### Share of La replaced by Bi as a means to set the density of La2ScAlO6 (I4/m)

This search seeks the share of La replaced by Bi at which the density of La2ScAlO6 (I4/m) equals 6.75 g/cm³ within 0.10 g/cm³, computed with SevenNet-0 in SevenNet. The accessible settings are restricted to 0, 25, 50, 75 and 100 %.

Starting at 50 % gives 7.03 g/cm³. A second point is needed, as the value is too high and its trend unknown. At 100 %, it is 8.04 g/cm³. The last two results, joined by a straight line, meet the target near 36 %. At 25 %, the closest available setting, the value is 6.55 g/cm³. No setting meets the target of 6.75 g/cm³. It lies between the results for the neighbours 25 % and 50 %, both outside tolerance. 25 % comes closest, at 6.55 g/cm³, and a straight line between the two gives about 35 %.